Tuning the band gap of BiCl3 (ReO3 type) by share of Bi replaced by Y

The aim here is to find the share of Bi replaced by Y at which BiCl3 (ReO3 type) has a band gap of 3.125 eV, to within 0.200 eV. The runs were done with PBEsol in Quantum ESPRESSO 7.5. Bear in mind that we can only look at 0, 25, 50, 75 and 100 %, since those are the settings for which runs can be done here.

A first calculation at 0 % yields 1.053 eV. The first run sat at one end of the available settings and its value came out too low. That leaves only the settings on one side, so the next run uses 50 %, which gives 2.456 eV.

A straight line through the last two runs reaches the target at about 74 %. The nearest available setting is 75 %, which gives 3.673 eV. No setting reaches the target within the tolerance. The target of 3.125 eV lies between the results for 50 % and 75 %, which are neighbours, but neither is close enough. The nearer one is 75 %, with 3.673 eV. A straight line between the two results would hit the target at about 64 %.

The following table gathers the runs described above, listed in the sequence in which they were made.

```
share replaced (%)  band gap (eV)
0                           1.053
50                          2.456
75                          3.673
```